A crystal with the wanted minimum direct gap, picked from crystals of four elements

We want a crystal with a minimum direct gap of 1.099 eV, within 0.100 eV, from a list of 13 crystals of four elements. Method: optB88-vdW, program: CP2K 2026.2, one candidate per run. All geometries had been relaxed with PBEsol before this step.

The candidates with their known mean atomic mass:

| candidate | mean atomic mass (u) |
|---|---|
| SrAlGeH (P3m1) | 47 |
| ZrZnCu2S4 (I-42m) | 51 |
| Li6HS2I (C2) | 23 |
| Nb2ZnCdS7 (C2) | 53 |
| Ba2ZnTeO6 (Fm-3m) | 56 |
| LaMg2TaO6 (R-3) | 46 |
| Na2TaNbO6 (P4/mmm) | 42 |
| ZrPbSeO2 (P4/mmm) | 82 |
| TiZnCu2S4 (I-42m) | 46 |
| YAlGa2N4 (R3m) | 39 |
| Ba2ZrTiO6 (P4/mmm) | 51 |
| Sr2ZnWO6 (P2_1/c) | 52 |
| Sc3AlIn2N6 (P3m1) | 40 |

Earlier work on crystals of four elements suggests a rule of thumb: where the mean atomic mass is higher, the minimum direct gap is mostly smaller. We follow it here. First candidate: SrAlGeH, with a minimum direct gap of 1.365 eV. Too high, so we chose ZrZnCu2S4, with a higher mean atomic mass of 51 u. It gives 1.047 eV. That settles it: this is the crystal we were looking for.